**Finding the right biaxial strain in its plane for the film height of Mo2Te3Se (single layer)**

The question was at which biaxial strain in its plane the film height of Mo2Te3Se (single layer) reaches 10.46 Å, to within 0.02 Å. I've tried to answer it with LDA calculations in CP2K 2026.2. We can run at 0, +0.75, +1.5 and +3 %, but not at anything in between or beyond those.

At 0 %, the starting point, the result was 10.59 Å.

The first run used a setting at one end of the range, and its result was too high. That leaves only the settings on one side, so I tried +0.75 % next, which gave 10.46 Å. That falls within the tolerance, so no further runs were needed.